This search sought the biaxial strain in the (100) plane giving TaNbN2 (Ama2) a density of 11.315 g/cm³, within 0.030 g/cm³. All runs used PBE with VASP 6.6.1. Runs were possible only at -1.6, -0.8, 0, +0.8 and +1.6 %.

Run 1 was made at 0 % and gave 11.456 g/cm³. It is known that stretching a crystal usually lowers its density. Because the current value was too high, +0.8 % was chosen next. It gave 11.306 g/cm³. That met the target of 11.315 g/cm³ within the tolerance, which closed the search. Interpolated between runs, the setting for exactly 11.315 g/cm³ was about +0.752 %.